We want to find the strain along [0001] under uniaxial stress at which LaLuCO (R3m) has a maximum zone-centre phonon frequency without LO shift of 495.8 cm⁻¹, with a tolerance of 0.9 cm⁻¹. To do this, we run SevenNet-0 calculations in SevenNet at several settings. Only a fixed set of settings is available for the runs, namely -3, -1.5, 0, +1.5 and +3 %.

A first run at 0 % returns 492.0 cm⁻¹.

The result lies below the target, but from a single run the right direction is unknown. A run at +1.5 % gives 495.4 cm⁻¹. The value is within the tolerance, which completes the search after two runs.